The question is which of 15 crystals that contain tantalum reaches a mean nearest-neighbour distance of 2.746 Å, to within 0.030 Å. Each candidate is calculated in turn using r2SCAN in the unnamed plane-wave code.

For every candidate, the mean atomic mass is known beforehand, as shown below.

| candidate | structure | mean atomic mass (u) |
|---|---|---|
| HfTiTaN3 | P-3m1 | 75 |
| TaWMo2N4 | Amm2 | 77 |
| TaNbW2 | Cmm2 | 160 |
| TiTa2CN2 | Pm | 75 |
| TaB | Cmcm | 96 |
| TiTaMo4 | Cmmm | 102 |
| TaIrGe | half-Heusler | 149 |
| Ta6NbC7 | Immm | 90 |
| Hf2TaC3 | I4/mmm | 96 |
| TaWN2 | P-6 | 98 |
| Ta2C | Fd-3m | 125 |
| Ta5W4Mo | P4/mmm | 174 |
| TaNbAl6 | C2/m | 54 |
| TaWMo | I4mm | 154 |
| Rb2KTaNb2O9 | P3m1 | 48 |

The next candidate was chosen using a trend from earlier results for crystals that contain tantalum: a higher mean atomic mass mostly goes with a larger mean nearest-neighbour distance. For the first candidate, TaWN2, the result is 2.058 Å. Too low, so a crystal with a higher mean atomic mass is tried: Ta5W4Mo, at 174 u, which gives 2.789 Å. A straight line through the last two results suggests a mean atomic mass near 170 u. Of those remaining, TaNbW2 (160 u) is closest, and it gives 2.737 Å. This crystal is therefore the one the search was looking for.